# Finding the strain along [11-20] under uniaxial stress at which SiC (R3m) reaches a wanted volume per atom

At which strain along [11-20] under uniaxial stress does the volume per atom of SiC (R3m) reach 10.600 Å³, within 0.008 Å³? We answer this with PET-OMat-S calculations in UPET. Runs can be performed at -0.75, 0, +0.75 and +1.5 %, but not at any intermediate setting.

We start at 0 %, which gives 10.483 Å³.

Given that stretching a crystal usually gives it more volume, we step from a result that is too low to +1.5 %. There we find 10.595 Å³. The result falls within the tolerance, and no further runs are needed.